### Worked example: which of the crystals of space group P3m1 has the wanted Fermi velocity

Problem: which of 14 crystals of space group P3m1 has a Fermi velocity of 3.006 ×10⁵ m/s, within 0.200 ×10⁵ m/s? We calculate the Fermi velocity one candidate at a time, with r2SCAN in VASP. The geometries used here come from an earlier relaxation with PBEsol. We already have the mean atomic mass for each crystal. It is shown in the table.

| candidate | mean atomic mass (u) |
|---|---|
| Cu2AsBr | 70.5 |
| TiSnS | 66.2 |
| VFeC | 39.6 |
| GeSnPbC | 102.6 |
| SiPbBi2 | 163.3 |
| TiMoN2 | 43.0 |
| Mn2PI | 66.9 |
| FeCoPd | 73.7 |
| InAuTe2 | 141.7 |
| NiCuPt | 105.8 |
| MnCoNi | 57.5 |
| AlAuSe2 | 95.5 |
| AlWN2 | 59.7 |
| TiSnTe | 98.1 |

We can use a trend found in earlier results for crystals of space group P3m1. In these crystals, the Fermi velocity is mostly higher where the mean atomic mass is higher. That guides our choice. The first candidate is VFeC. Its Fermi velocity comes out as 2.753 ×10⁵ m/s. Too low. Next comes TiMoN2, with a higher mean atomic mass of 43.0 u. It yields 2.493 ×10⁵ m/s. With TiMoN2, the search took a step backwards. The mean atomic mass is evidently not the only influence. We keep searching. We are below the target. We therefore move to a higher mean atomic mass. The candidate MnCoNi has 57.5 u and gives 2.302 ×10⁵ m/s. The result for MnCoNi moved away from the target. This goes against the rule of thumb. Clearly the mean atomic mass is not all that counts. We continue the search. We are below the target. We therefore move to a higher mean atomic mass. The candidate FeCoPd has 73.7 u and gives 2.887 ×10⁵ m/s. This lies within the tolerance. The search therefore stops at this crystal.